**Determination of the pressure giving a set band gap for Li2O (antifluorite)**

Task: find the pressure at which Li2O (antifluorite) has a band gap of 4.921 eV (tolerance 0.010 eV). Method: PBEsol, in GPAW. Runs can be made only at 0, 4, 8, 12 and 16 GPa.

First run, at 16 GPa: 5.031 eV. Since the first run already sat at an end of the range and came out too high, every remaining candidate lies on one side of it. Next: 8 GPa. Result: 4.922 eV. This is close enough to the target, and the search ends here after two runs.